### How the biaxial strain in the (001) plane sets the density of Cd5HgSe3S3 (Cm)

Our aim is a density of 5.664 g/cm³ for Cd5HgSe3S3 (Cm), within 0.010 g/cm³, by choosing the biaxial strain in the (001) plane. We find the right setting through Stillinger-Weber calculations done with LAMMPS. Calculations can be run only at the settings 0, +1, +2 and +3 %.

A first run at 0 % gives a value of 5.768 g/cm³. The result is too high. Physics helps with the next choice here: stretching a crystal usually lowers its density. Following this, we move to +1 %, which gives 5.695 g/cm³. That step helped, though not enough, so we continue to +2 %. The result there is 5.626 g/cm³. Between +1 % and +2 % there is no further setting to try, and the target of 5.664 g/cm³ sits between their results without either one being close enough. We therefore report +1 %, whose result of 5.695 g/cm³ is the closer one. If the value changed linearly between the two, the target would be reached at about +1.4 %.